## Determination of the strain along [1-100] under uniaxial stress at which NaAlO2 (R-3m) attains a target transverse strain

For NaAlO2 (R-3m), the strain along [1-100] under uniaxial stress giving a transverse strain of 0.099 %, with a tolerance of 0.020 %, was searched for. The calculations were carried out at the PBE level using VASP. Calculations can be performed only at the following settings: -1, -0.5, +0.5 and +1 %.

The starting point was -1 %, for which 0.196 % was found. So far the result is too high. It is known that a crystal that is stretched in one direction usually shrinks across it. Accordingly, +0.5 % is chosen as the next setting, and -0.094 % is obtained. Drawing a straight line through the last two points yields about -0.50 % for the target. The next run was therefore performed at -0.5 %, giving 0.098 %. The target of 0.099 % is thus met within the tolerance, and the search is ended after three runs.

The following table lists every run in the sequence in which it was carried out.

```
strain (%)  transverse strain (%)
-1                          0.196
0.5                        -0.094
-0.5                        0.098
```